The task: among 11 crystals that contain nitrogen, find one with an effective electron mass of 0.150 mₑ, within 0.020 mₑ. Each candidate takes an MVS calculation in VASP 6.6.1, run one after another. The structures themselves were relaxed with r2SCAN, not with the method used for the values. Each candidate's band gap is known from earlier calculations and is shown below.

| candidate | band gap (eV) |
|---|---|
| Sn3N4 (P6_3/m) | 1.12 |
| Si5SnN8 (Pm) | 4.10 |
| Si2GeSn3N8 (Cm) | 2.01 |
| Mg2ZnC3N6 (C2/m) | 3.79 |
| LuInN2 (I4_1/amd) | 1.95 |
| Al3AsPN (Imm2) | 1.23 |
| AlCdNO (Pmc2_1) | 1.43 |
| YInN2 (I4_1/amd) | 2.11 |
| CaAlNO (Pmc2_1) | 2.61 |
| ScInN2 (I4_1/amd) | 2.34 |
| SiSn2N4 (P2_1/m) | 2.10 |

We can use a trend from earlier results: in crystals that contain nitrogen, a larger band gap usually comes with a larger effective electron mass. The calculation for Mg2ZnC3N6, the first candidate, gives 0.979 mₑ. That is too high, so the next crystal should have a smaller band gap: Sn3N4, with 1.12 eV. It gives 0.157 mₑ. So this is the crystal we wanted, found after two runs.